Runs with SevenNet-0+D3(BJ) in SevenNet 0.13.0 determine the biaxial strain in the (0001) plane at which Ga4Se3S (P3m1) has an in-plane stress of 1.86 GPa, within 0.20 GPa. Only the settings -2, -1, +1 and +2 % are available for this search.

Starting at -2 %, the calculation gives -2.16 GPa.

So far the result is too low, and more stretching needs more tensile stress. The next run therefore uses +1 % and yields 0.92 GPa.

A straight line through the two latest results meets the target near +1.9 %. The closest available setting is +2 %, which gives 1.83 GPa.

This lies within the tolerance, so the search stops here.